In this part I wanted to find out which of 13 crystals that contain cobalt has a maximum atomic spin moment of 0.73 μB, within 0.10 μB. I calculated the maximum atomic spin moment for one candidate at a time with PBE in GPAW 26.7.0 with local orbitals. The table below lists the density of states near the Fermi level of each candidate, taken from earlier calculations.

| candidate | structure | DOS within 0.2 eV of the Fermi level (states/eV per atom) |
|---|---|---|
| Fe2Co3Pt3 | Pmmm | 0.89 |
| TaNbCo4 | F-43m | 1.53 |
| TaAlCo4 | F-43m | 1.25 |
| Co3Ir | P-6m2 | 1.18 |
| InCoAu2Bi | P3m1 | 0.89 |
| Al2CoRh | P4/mmm | 0.34 |
| CoCu | WC type | 0.97 |
| Fe2Co3Au3 | Pmmm | 0.83 |
| InCo4P | P-6m2 | 1.54 |
| MnFe6Co | P4/mmm | 0.87 |
| Co3Ag | Cu3Au type | 1.15 |
| Co2Mo | cubic Laves | 1.61 |
| Fe7Co | Im-3m | 0.80 |

I chose the next candidate based on earlier results for crystals that contain cobalt, where a higher density of states near the Fermi level usually comes with a smaller maximum atomic spin moment. For InCo4P, the first candidate, I got a maximum atomic spin moment of 1.17 μB. Because the result was too high, I looked for a higher density of states near the Fermi level and chose Co2Mo at 1.61 states/eV per atom. I got 0.75 μB. This crystal is the one I was looking for, so the search ended there.